**Finding the biaxial strain in the (0001) plane that gives Mn3Fe2Pt (P-3m1) a chosen maximum atomic spin moment**

For Mn3Fe2Pt (P-3m1), we search for the biaxial strain in the (0001) plane that brings the maximum atomic spin moment to 2.799 μB, allowing a deviation of 0.006 μB. All runs use revTPSS in VASP 6.6.1. The structures were not relaxed with the same method: that step was done earlier with PBEsol. Only the following settings are available for runs: -3.6, -2.4, -1.2 and 0 %.

Starting at 0 %, we find 2.847 μB.

The result at the extreme setting exceeds the target, which leaves settings on a single side. Of these, -1.2 % is the next to run, and it returns 2.798 μB.

That is within the tolerance, and the search is complete.

For the exact value of 2.799 μB, interpolation between the runs gives a setting of about -1.18 %.